## Matching a wanted change in volume per atom among point defects in crystals that contain arsenic

Using LDA in VASP, I searched 13 point defects in crystals that contain arsenic for a change in volume per atom of 2.1 %, within 0.2 %, one calculation at a time. Here is the distance to the site's neighbours of each candidate, as found in earlier calculations.

```
candidate,crystal structure,defect,mean distance to neighbours (Å)
Al3As2P,I-4m2,"S-doped, cell of 30 atoms",2.43
Ga2InSbAs2,P3m1,"Zn-doped, cell of 24 atoms",2.51
Al3SbAsP,P3m1,"Se-doped, cell of 24 atoms",2.58
AlGa5AsP5,Pm,"Zn-doped, cell of 24 atoms",2.33
Al3Ga3As5P,P3m1,"Te-doped, cell of 48 atoms",2.65
Hf2Ru2AsP,P-6,"Ge-doped, cell of 36 atoms",2.65
Ga3SbAsP,P3m1,"Be-doped, cell of 24 atoms",2.32
Ga6As5P,P3m1,"Hg-doped, cell of 36 atoms",2.53
AlGaSbAs,P3m1,"Te-doped, −2% biaxial strain in the (0001) plane, cell of 36 atoms",2.65
ScAl2InAs4,P3m1,25% Hg,2.59
Ga4AsP3,Pmm2,6.25% Sn,2.52
GaIn5As3N3,P31m,6.67% Ge,2.47
GaAs,wurtzite,"C-doped, cell of 36 atoms",2.01
```

Earlier results offer a useful hint for point defects in crystals that contain arsenic. Those with a larger distance to the site's neighbours mostly also have a larger change in volume per atom, so I chose with that in mind.

I started with Zn-doped AlGa5AsP5, which gives -0.4 %. That is too low, so next comes a crystal with a larger distance to the site's neighbours: ScAl2InAs4 with 25% Hg, with 2.59 Å. It gives 2.0 %. That meets the target of 2.1 %, so this crystal is the one.